Calculations with LDA in CP2K 2026.2, carried out for one candidate at a time, are used to find which of 8 crystals that contain cobalt has an effective electron mass of 1.0 mₑ within 0.1 mₑ.

The table below lists the band gap of each candidate, taken from earlier calculations.

| candidate | band gap (eV) |
|---|---|
| TiCoSb (half-Heusler) | 1.165 |
| NaCoO2 (R-3m) | 0.828 |
| TiCoBi (half-Heusler) | 1.015 |
| ZrCoAs (half-Heusler) | 1.246 |
| Na3InCo2O6 (C2/m) | 0.856 |
| ZrCoSb (half-Heusler) | 1.088 |
| ZrCoBi (half-Heusler) | 1.029 |
| ZrCoP (half-Heusler) | 1.318 |

Earlier calculations on crystals that contain cobalt indicate that band gap and effective electron mass mostly rise together: a larger band gap usually accompanies a larger effective electron mass. The candidates are chosen accordingly.

The first candidate is ZrCoP, with an effective electron mass of 2.6 mₑ. A result above the target calls for a crystal with a smaller band gap. The next candidate, NaCoO2 (0.828 eV), gives 1.0 mₑ. The result matches the target of 1.0 mₑ within the tolerance, so this is the crystal that was looked for.